Here the question is which of 9 films that contain tellurium gives a minimum direct gap of 1.6 eV. A deviation of 0.1 eV is allowed. The minimum direct gap is calculated candidate by candidate, using r2SCAN in VASP 6.6.1.

We start from known values. Earlier calculations give the mean nearest-neighbour distance of all candidates, listed here.

```
candidate       crystal structure                    film  mean nearest-neighbour distance (Å)
Pb4TeSeS2(100)               C2/m                  21.1 Å                                 2.88
Cd4TeSeS2(010)                 Cm                   4.3 Å                                 2.52
GaInTeS2(010)                Imm2                   7.5 Å                                 2.43
Bi2TeO2(101)               I4/mmm                   7.6 Å                                 2.34
MgTe2(110)                   Pa-3                   5.0 Å                                 2.79
GaInTe2(11-20)               R-3m                   4.3 Å                                 2.87
B2Te5(100)                   I4/m                   7.6 Å                                 2.34
Pb4Te2SeS(010)               C2/m                   6.6 Å                                 2.91
Cd2TeSe(110)                    –  9 Å, Te at the surface                                 2.66
```

Earlier results for films that contain tellurium show a trend. Those with a larger mean nearest-neighbour distance mostly have a smaller minimum direct gap. This guides the choice.

1. MgTe2(110) is calculated first. The result is 1.4 eV.
2. Too low. The next candidate needs a smaller mean nearest-neighbour distance. That is Cd4TeSeS2(010), at 2.52 Å. Its result is 2.7 eV.
3. The value is too high. The next crystal, Cd2TeSe(110), has a larger mean nearest-neighbour distance: 2.66 Å. It gives 1.6 eV.

That is close enough to 1.6 eV. So this crystal is the answer. It took three runs.